## Films that contain lead screened for density of states near the Fermi level

This section searches 9 films that contain lead for a density of states near the Fermi level of 1.60 states/eV per atom, within 0.05 states/eV per atom. Calculations are done individually with SIESTA, using PBEsol.

Values of mean nearest-neighbour distance for each candidate, from earlier calculations, are listed below.

| candidate | crystal structure | film | mean nearest-neighbour distance (Å) |
|---|---|---|---|
| GePb2C(11-20) | R3m | 6.2 Å | 2.20 |
| Sc2Pb(10-10) | – | 9 Å, Sc at the surface | 2.99 |
| Sn4Pb(100) | I-4m2 | 7.0 Å | 2.96 |
| Zn3Pb2(10-10) | – | 11 Å, Pb at the surface | 2.59 |
| RhPb(10-10) | P6/mmm | 16.4 Å | 2.76 |
| Sc3HfPb2(10-10) | – | 9 Å, Hf at the surface | 2.92 |
| Li2AgPb(110) | – | 9 Å, Pb at the surface | 2.78 |
| Li4MgAg2Pb(110) | – | 9 Å, Mg at the surface | 2.76 |
| Li4Ag2PbSb(110) | – | 9 Å, Sb at the surface | 2.76 |

The selection uses a trend from earlier results for films that contain lead: where the mean nearest-neighbour distance is larger, the density of states near the Fermi level is mostly higher.

Starting with GePb2C(11-20), the result is 0.37 states/eV per atom. Since the value is below the target, RhPb(10-10) is chosen next for its larger mean nearest-neighbour distance of 2.76 Å. It yields 0.55 states/eV per atom. Too low. Moving to a larger mean nearest-neighbour distance, the next run is Sc2Pb(10-10) (mean nearest-neighbour distance 2.99 Å), with a result of 1.60 states/eV per atom. The crystal therefore matches the target, and no further candidates are needed.